# Selecting from crystals of space group R3 by effective hole mass

To find a crystal among 8 crystals of space group R3 with an effective hole mass of 1.04 mₑ, within 0.05 mₑ, the candidates were calculated one by one with optB88-vdW, using SIESTA.

For each candidate, the band gap from earlier calculations is collected in the table below.

<table>
<tr><th>candidate</th><th>band gap (eV)</th></tr>
<tr><td>Li2TaNbO6</td><td>3.377</td></tr>
<tr><td>TiZn2GeO6</td><td>2.522</td></tr>
<tr><td>MgZn5O6</td><td>1.343</td></tr>
<tr><td>ScGaIn2O6</td><td>2.134</td></tr>
<tr><td>LuAlGa2Se6</td><td>0.321</td></tr>
<tr><td>LuAlGa2O6</td><td>2.764</td></tr>
<tr><td>LuAlGa2S6</td><td>1.010</td></tr>
<tr><td>Li2TaVO6</td><td>2.399</td></tr>
</table>

Previous results for crystals of space group R3 indicated that the band gap and the effective hole mass mostly rose together, with a larger band gap usually meaning a larger effective hole mass. This informed the selection.

First, TiZn2GeO6 was calculated, with a result of 2.87 mₑ. As the result lay above the target, LuAlGa2S6 was taken next for its smaller band gap of 1.010 eV, and it gave 1.04 mₑ. This crystal met the target within the tolerance, which concluded the search after two runs.